Finding the isotropic strain that gives CsSnI3 (cubic perovskite) a chosen band gap

The question is which isotropic strain brings the band gap of CsSnI3 (cubic perovskite) to 0.50 eV within 0.02 eV. It is answered by runs with PBEsol in the unnamed code. Runs are possible only at 0, +0.6, +1.2, +1.8, +2.4 and +3 %.

The search starts at 0 %. The result is 0.10 eV.

The first run used an end setting. Its result is too low. So the remaining candidates all lie on one side. The run at +1.8 % comes next. It yields 0.34 eV.

Joined by a straight line, the last two runs reach the target at about +3.00 %. So the next run is at +3 %, the nearest setting available. It gives 0.49 eV.

The result is close enough to the target. No further runs are needed.